This section describes a search among 10 crystals of space group P4/mmm for a formation energy of -0.24 eV/atom (tolerance 0.06 eV/atom). Candidates were calculated sequentially with PBE in SIESTA 5.4.2. The candidates and their known mean atomic mass are as follows.

```
candidate,mean atomic mass (u)
Ca2ScNbO6,31
Hf2NiIr,152
TaNbCN,75
FePt3,160
Zn2Al3Ni5,51
Sr2Ni2O5,41
Ta2W,182
KScRu2O6,38
Cs2SnPbCl6,80
Zn2PdPt,108
```

Previous results for crystals of space group P4/mmm show a general tendency for the formation energy to be higher when the mean atomic mass is higher, and candidates were chosen with this in mind. We began with Cs2SnPbCl6, obtaining a formation energy of -1.68 eV/atom. Since the result is too low, a candidate with a higher mean atomic mass was selected, namely Hf2NiIr (152 u), which gives -0.66 eV/atom. Joining the last two points by a straight line suggests a mean atomic mass of roughly 182 u. We therefore calculated Ta2W (182 u), the closest of those left, obtaining -0.06 eV/atom. A straight line through the last two results puts the target at a mean atomic mass of about 173 u. Of the remaining candidates, FePt3 comes closest (160 u), and it gives -0.23 eV/atom. This is the crystal sought, identified after four runs.